Calculations with r2SCAN in VASP 6.6.1 were used to determine at which biaxial strain in the (0001) plane the volume per atom of ZrHfAl4C5 (R3m) comes to 12.09 Å³, within 0.03 Å³. Runs are available at 0, +1, +2 and +3 % and at no other settings, which means the setting in question can only be one of these.

A first calculation at 0 % yields 11.88 Å³. It is known that stretching a crystal usually gives it more volume. With the current value too low, this pointed the search toward +2 %, and the run there gave 12.27 Å³. A linear estimate from the last two results places the target near +1.1 %. The closest setting available is +1 %, where the value is 12.07 Å³. This lies within the tolerance, so the search ends here after three runs.